### Which pressure gives Y2O3 (P-3m1) the lattice parameter a we want

Using SevenNet-0 in SevenNet, we look for the pressure at which Y2O3 (P-3m1) reaches a lattice parameter a of 3.669 Å, allowing 0.002 Å either way. The available settings are 0, 2.5, 5 and 10 GPa, and no others can be run.

We start at 0 GPa and get 3.683 Å. So far the result is too high. The physics helps here: pressure usually shortens the lattice parameters. Following that, we go to 5 GPa, which gives 3.657 Å. Drawing a straight line through the last two results puts the target near 2.7 GPa. We run the closest setting, 2.5 GPa, and get 3.669 Å. The target of 3.669 Å is met within the tolerance, and the search ends here.